At which biaxial strain in the (001) plane does Ge2TeS (Pm) have a volume per atom of 25.16 Å³? A deviation of up to 0.08 Å³ is accepted. The search uses PBE calculations run in GPAW. Only the settings -1.6, -0.8, 0, +0.8 and +1.6 % are available for runs.

The search starts at +1.6 %. The result is 26.78 Å³.

The last result was too high. It follows from physics that stretching a crystal usually gives it more volume. The search accordingly proceeds to 0 %. The run gives 25.97 Å³.

Drawing a straight line through the last two runs puts the target at about -1.60 %. The run is made at -1.6 %, as close as possible. It gives 25.14 Å³.

This lies within the tolerance. The search ends after three runs.